We look for a crystal among 8 crystals of space group Immm whose density of states near the Fermi level is 0.37 states/eV per atom, to within 0.01 states/eV per atom. Each candidate is calculated in turn with revPBE, using SIESTA. The crystal structures used here had been relaxed beforehand with PBE.

Each candidate's mean atomic mass, which is known beforehand, is given below.

```
candidate,mean atomic mass (u)
Co2RuSi6,43.0
Nb3CN2,53.1
Co2PtSi6,53.5
Co2IrSi6,53.2
Zr3CN2,52.3
Hf3CN2,95.9
TiTa2C3,74.3
Ti3CN2,30.6
```

In earlier results for crystals of space group Immm, crystals with a higher mean atomic mass were mostly found to have a lower density of states near the Fermi level. This is taken into account when selecting the next candidate. A first calculation, for Zr3CN2, yields 0.29 states/eV per atom. This is too low, so a crystal with a lower mean atomic mass is next: Ti3CN2, whose mean atomic mass is 30.6 u. It gives 0.37 states/eV per atom. It matches the target of 0.37 states/eV per atom within the tolerance, and the search stops after two runs.